# Finding the thickness of a film with (110) faces that gives BaSe (rock salt) its wanted ionisation energy

For BaSe (rock salt), we search for the thickness of a film with (110) faces that yields an ionisation energy of 4.502 eV within 0.003 eV, running HSE06@PBE calculations in GPAW 26.7.0. All calculations start from structures that PBE had already relaxed. We restrict the runs to 4.7, 9.4, 14.1 and 18.9 Å, and no intermediate settings are computed.

At 9.4 Å, the first calculation yields 4.574 eV.

We need a second point to find the direction, as the result is too high. At 18.9 Å, the calculation yields 4.497 eV.

The target sits between the values at 9.4 Å and 18.9 Å. The intermediate setting 14.1 Å gives 4.504 eV.

This is within the tolerance of the target value, so the search ends.

All of these runs appear in the following table, in the order in which they were carried out.

| thickness (Å) | ionisation energy (eV) |
|---|---|
| 9.4 | 4.574 |
| 18.9 | 4.497 |
| 14.1 | 4.504 |